The aim here is to find the pressure at which the change in volume per atom of MgS (P6_3mc) comes to -7.01 %, within 0.30 %. Each step is a PBE calculation run in SIESTA. Since calculations could be done at 1.5, 3, 4.5 and 6 GPa only, the question must be answered among these values.

Starting at 3 GPa, we find -4.91 %. We are above the target, but one result is not enough to fix the direction. A run at 6 GPa gives -8.82 %.

Drawing a straight line through the last two results, we expect the target near 4.6 GPa. We therefore run at 4.5 GPa, the closest available setting, and obtain -6.93 %. The result is therefore acceptable and no further runs are needed.